Among 13 films with (10-11) faces, which one has a surface energy of 2.179 J/m²? The tolerance is 0.080 J/m². Candidates are calculated one after another with PBE in Quantum ESPRESSO. Earlier calculations provide one mean nearest-neighbour distance per candidate. The table lists these values.

| candidate | crystal structure | film | mean nearest-neighbour distance (Å) |
|---|---|---|---|
| Li6TeO6(10-11) | R-3 | 15.0 Å | 1.928 |
| Bi(10-11) | R-3m | 11.3 Å | 3.126 |
| In2O3(10-11) | R-3c | 6.9 Å | 2.127 |
| CaAl2Ge2(10-11) | P-3m1 | 9.7 Å | 2.620 |
| Cu3Pd2(10-11) | R-3m | 7.0 Å | 2.520 |
| LaI3(10-11) | P6_3/m | 8.0 Å | 3.133 |
| In2S3(10-11) | R-3c | 8.2 Å | 2.571 |
| In(10-11) | R-3m | 8.6 Å | 3.263 |
| Li2HfN2(10-11) | P-3m1 | 10.0 Å | 1.984 |
| Rh(10-11) | hcp | 10.4 Å | 2.663 |
| Sb(10-11) | R-3m | 10.8 Å | 2.966 |
| In2Ag(10-11) | P-3m1 | 10.7 Å | 2.886 |
| AgAu(10-11) | R-3m | 10.1 Å | 2.875 |

Earlier results for films with (10-11) faces show that those with a larger mean nearest-neighbour distance mostly have a lower surface energy. This trend guides the choice of candidates.

The calculation for Bi(10-11) comes first. It yields 0.272 J/m². Too low, so we move to a smaller mean nearest-neighbour distance. The candidate is Li2HfN2(10-11), at 1.984 Å. The calculation yields 2.178 J/m². This crystal fulfils the target of 2.179 J/m². The search is complete.